The question here is at which strain along [001] under uniaxial stress the maximum atomic spin moment of BaYFeCuO5 (P4mm) reaches 3.175 μB, within 0.009 μB, and we answer it with LDA calculations in VASP. Now, runs can be done at -1.5, 0, +1.5 and +3 %, but not at any other setting.

Beginning at 0 %, the result is 3.103 μB.

The value falls short, and with only one point we don't know which way to go. A second run at -1.5 % gives 3.045 μB.

Following a straight line through the last two results lands us near +1.9 %. Running at the closest setting, +1.5 %, we get 3.170 μB.

That is close enough, and with three runs made the search is finished.